For HfTi3Si4 (Pmmm), the question is which strain along [010] under uniaxial stress brings the mean nearest-neighbour distance to 2.622 Å, within 0.001 Å. Runs with PET-OMAD-S in UPET 0.3.1 settle it. For this question the available settings are -1, 0, +1 and +2 %, and the answer must be drawn from among them.

We begin at +1 % and obtain 2.608 Å. The result falls short of the target. One run cannot show the direction, so we try +2 % as well and obtain 2.602 Å. A straight line through the last two runs reaches the target at about -1.3 %. The nearest setting available is -1 %, which gives 2.622 Å. The target of 2.622 Å is thus met within the tolerance, and the search ends.